For Mg2SiSnO6 (R3), the biaxial strain in the (0001) plane giving a mean nearest-neighbour distance of 1.901 Å, with a tolerance of 0.002 Å, was searched for. The calculations were carried out at the SevenNet-0 level using SevenNet 0.13.0. For this search, computations are limited to the settings -1.5, 0, +1.5 and +3 %.

The first run, at -1.5 %, gave 1.889 Å. A value that is too low has been obtained up to this point. Since stretching a crystal usually moves its atoms apart, the setting 0 % is selected next, and the result is 1.901 Å. The tolerance is met, and the search is concluded with two runs in total.